The pressure giving ZrTi (CsCl type) a lattice parameter a of 3.346 Å (within 0.009 Å) is sought. Each run uses PBE in VASP. Runs are available only at 0, 5, 10 and 15 GPa.

Initial setting 0 GPa, result 3.417 Å. 5 GPa was chosen next because pressure usually shortens the lattice parameters and the value so far is too high. It gives 3.362 Å. Right direction, not far enough. Next at 10 GPa: 3.316 Å. Between 5 GPa and 10 GPa, which are neighbours among the available settings, the result passes 3.346 Å, but neither run is within tolerance. Best available: 5 GPa, 3.362 Å. Estimated crossing by linear interpolation: about 6.7 GPa.